## Searching crystals that contain aluminium for a target Young's modulus

The aim was to find, among 11 crystals that contain aluminium, a crystal whose Young's modulus equals 132 GPa to within 5 GPa. Each candidate was calculated in turn using rigid-ion Morse in LAMMPS. Earlier calculations provide the volume per atom of each candidate. These are collected in the following table.

\begin{tabular}{lr}
\hline
candidate & volume per atom (Å³) \\
\hline
Mg2Sc3AlO8 (R-3m) & 11.412 \\
MgAl4CoO8 (F-43m) & 9.379 \\
MgZnAl4O8 (Cm) & 9.584 \\
Sr3Al2O6 (I4/mmm) & 13.050 \\
SrZrAl2O6 (P4/mmm) & 10.172 \\
MgSc2ZnAl2O8 (Imm2) & 10.716 \\
Ti2AlCuO6 (R3) & 9.501 \\
Al2SnO5 (Pnma) & 11.355 \\
Mg3Al2O6 (R3m) & 10.472 \\
Sr3CaAl6O13 (R3m) & 15.729 \\
LiAlSn2O6 (R3) & 10.555 \\
\hline
\end{tabular}

Earlier data for crystals that contain aluminium suggest that the volume per atom and the Young's modulus vary in opposite directions: where the volume per atom is larger, the Young's modulus is mostly lower. The choice of candidates followed this pattern.

The initial candidate was Sr3CaAl6O13, whose Young's modulus came out at 61 GPa.

Since the value was too low, Sr3Al2O6 was calculated next, its volume per atom of 13.050 Å³ being smaller. The result was 98 GPa.

A linear estimate based on the two latest results puts the target near a volume per atom of 10.588 Å³. The nearest remaining candidate is LiAlSn2O6, with 10.555 Å³, which yielded 191 GPa.

Fitting a straight line to the last two results suggests a volume per atom of roughly 12.138 Å³. Mg2Sc3AlO8, at 11.412 Å³, is the closest of the candidates left and gave 191 GPa.

On the basis of the results obtained so far and the rule that guided the search, the sought crystal should have a volume per atom between 11.412 Å³ and 13.050 Å³. None of the untried candidates falls within this range. The closest value found was that of Sr3Al2O6, at 98 GPa.